**A search among bismuth-doped crystals for a chosen substitution energy**

My question here is which of 13 bismuth-doped crystals reaches a substitution energy of 5.6 eV, with a tolerance of 0.2 eV. I answered it by calculating candidates one after another with PET-OMat-S+D3(BJ) in UPET 0.3.1.

The following table summarises the distance to the site's neighbours of each candidate, taken from calculations carried out earlier.

| candidate | crystal structure | defect | mean distance to neighbours (Å) |
|---|---|---|---|
| MoSnS4 | P-6m2 | Bi-doped, cell of 24 atoms | 2.663 |
| SiC | P6_3mc | Bi-doped, cell of 32 atoms | 2.144 |
| Ga4TeSe2S | P3m1 | Bi-doped, cell of 32 atoms | 2.750 |
| Ga2In2TeSe3 | P3m1 | Bi-doped, cell of 32 atoms | 2.936 |
| GaIn3Te2Se2 | P3m1 | Bi-doped, cell of 32 atoms | 2.910 |
| Cd5Te4S | R3m | Bi-doped, cell of 30 atoms | 2.824 |
| W3MoSe3S5 | Cm | Bi-doped, cell of 24 atoms | 2.842 |
| TiSiO4 | F-43m | Bi-doped, cell of 24 atoms | 2.155 |
| MgGa2GeN4 | Pmm2 | Bi-doped, +2% biaxial strain in the (001) plane, cell of 32 atoms | 2.202 |
| Ga2TeSe | R3m | Bi-doped, −1.2% biaxial strain in the (0001) plane, cell of 28 atoms | 2.715 |
| ZnTe | zinc blende | Bi-doped, cell of 32 atoms | 2.637 |
| WMoSe4 | P-6m2 | Bi-doped, +2.4% biaxial strain in the (0001) plane, cell of 24 atoms | 2.805 |
| MoTeS | – | Bi-doped, sheet, cell of 36 atoms | 2.862 |

My choice is guided by earlier results for bismuth-doped crystals, in which those with a larger distance to the site's neighbours mostly show a lower substitution energy.

I began with Bi-doped Ga4TeSe2S, for which the substitution energy comes out as 1.2 eV.

Too low. The next choice is therefore Bi-doped SiC, with a smaller distance to the site's neighbours of 2.144 Å. Its result is 5.5 eV.

I stop here, since this crystal meets the target of 5.6 eV.